## Which of the crystals of space group P-6m2 has the wanted density

Which of 8 crystals of space group P-6m2 has a density of 3.3 g/cm³, within 0.2 g/cm³? The density is calculated with PBE in VASP, one candidate at a time.

For all candidates, the mean atomic mass is known in advance:

```
candidate,mean atomic mass (u)
Al3P2,29
Ta3N,139
Al4GaRu2,54
LiBi2,142
Al4Cu,34
Mg3Te2O,57
Si2Sn3,82
ZnBe4Se,30
```

Earlier results for crystals of space group P-6m2 show that those with a higher mean atomic mass mostly have a higher density. This guides the choice.

The search starts with Ta3N, which gives 11.8 g/cm³. This is too high, so the next candidate should have a lower mean atomic mass: Al3P2, with 29 u. It gives 2.6 g/cm³. A straight line through the last two results puts the target at a mean atomic mass of about 37 u. Among the remaining candidates, Al4Cu comes nearest, with 34 u, and gives 3.7 g/cm³. To bring the value down, we pick a crystal whose mean atomic mass is lower: ZnBe4Se, at 30 u. The result is 3.6 g/cm³. To summarize the outcome: the wanted crystal should have a mean atomic mass between 29 u and 30 u, judging by the results and by the rule used throughout. None of the untried candidates lies there, so the search stops without a match. For reference, the closest value is 3.6 g/cm³, found for ZnBe4Se.